Which of 10 crystals with the cubic perovskite structure has a Young's modulus of 288.98 GPa, within 9.00 GPa? To answer this, the Young's modulus is computed with PET-MAD-S 1.6, using UPET 0.3.1, for one candidate at a time. From earlier calculations, the volume per atom is known for every candidate. The values are shown below.

| candidate | volume per atom (Å³) |
|---|---|
| MgSnO3 | 12.6 |
| RbMgF3 | 13.3 |
| BaSnO3 | 14.1 |
| SrSnO3 | 13.4 |
| CaSnO3 | 13.0 |
| CsPbI3 | 51.1 |
| CsHgCl3 | 30.2 |
| CaTiO3 | 11.4 |
| InWO3 | 12.5 |
| BaNaF3 | 14.8 |

Earlier results for crystals with the cubic perovskite structure show that those with a larger volume per atom mostly have a lower Young's modulus. This guides the choice of candidates.

The calculation for BaNaF3, the first candidate, gives 97.97 GPa. The result lies below the target, so the search turns to CaTiO3, whose volume per atom of 11.4 Å³ is smaller. Its calculated value is 283.40 GPa. This crystal meets the target of 288.98 GPa within the tolerance, and the search ends after two runs.